Here we search for the pressure that brings the lattice parameter a of Zn3Bi2 (Pn-3m) to 6.319 Å, to within 0.010 Å. Each trial is a calculation with PBEsol in GPAW. Only 0, 1.5, 3 and 6 GPa are available as settings for the runs, and any answer must be chosen from among them.

To get started, we calculate at 0 GPa and obtain 6.442 Å. Because the current value is too high, we need to push it the other way. Here a basic physical fact helps: pressure usually shortens the lattice parameters. Following it, we choose 3 GPa and obtain 6.317 Å. The result lies within the tolerance, which means the search is finished. Reaching 6.319 Å took two runs. Interpolating between the calculated points, we estimate that the value would be exactly 6.319 Å at roughly 2.95 GPa.